The biaxial strain in the (0001) plane at which the volume per atom of Al6CoPt3 (P3m1) attains 15.94 Å³, within 0.02 Å³, was located by means of SevenNet-0 calculations in SevenNet. Runs are available at 0, +0.8, +1.6 and +2.4 % and at no other settings.

We began at 0 %, which yielded 15.67 Å³. The value obtained so far was too low. Since stretching a crystal usually gives it more volume, the next run used +0.8 %, which gave 15.80 Å³. A straight line through the last two points reaches the target at about +1.66 %. The nearest available setting is +1.6 %, which gave 15.95 Å³. With this value inside the tolerance, the search was concluded.